Among 9 crystals that contain nitrogen, the search looks for a band gap of 1.03 eV, within 0.20 eV. Each candidate is calculated in turn with RPBE in GPAW. Before these calculations, each structure was relaxed with PBE. Known mean atomic masses of the candidates:

| candidate | structure | mean atomic mass (u) |
|---|---|---|
| Zr3N | P6_322 | 71.9 |
| Sn3N4 | P6_3/m | 58.9 |
| Ga3InN4 | Pm | 47.5 |
| Ga3As2N | Cm | 62.2 |
| AlB5N6 | P31m | 13.8 |
| Al5BN6 | P3m1 | 19.1 |
| YSc2InN4 | Cmmm | 43.7 |
| BC2N | P222_1 | 12.2 |
| Al3InAs2N2 | P3m1 | 46.7 |

Earlier results for crystals that contain nitrogen show that those with a higher mean atomic mass mostly have a smaller band gap. This guides the choice here.

The first candidate is Al3InAs2N2. Its band gap comes out at 0.00 eV. The result falls short, so the search moves to a lower mean atomic mass: Al5BN6 (19.1 u) yields 4.02 eV. A straight line through the last two results puts the target at a mean atomic mass of about 39.6 u. Of those left, YSc2InN4 comes nearest (43.7 u) and gives 0.86 eV. With this result the search is complete: this crystal meets 1.03 eV.